Runs with PBEsol in VASP 6.6.1 are used to find the biaxial strain in the (001) plane at which the volume per atom of In5Cu3 (Pm) equals 19.486 Å³ within 0.010 Å³. Calculations are available only at the following settings: -1.5, -1, -0.5 and 0 %.

We start at 0 % and obtain 19.733 Å³. So far the result is too high. It is known that stretching a crystal usually gives it more volume. The search therefore continues with -0.5 % and obtains 19.640 Å³. From the last two runs, a linear estimate gives about -1.33 %. The closest available setting, -1.5 %, yields 19.484 Å³. The result is close enough to the target of 19.486 Å³, and the search stops here.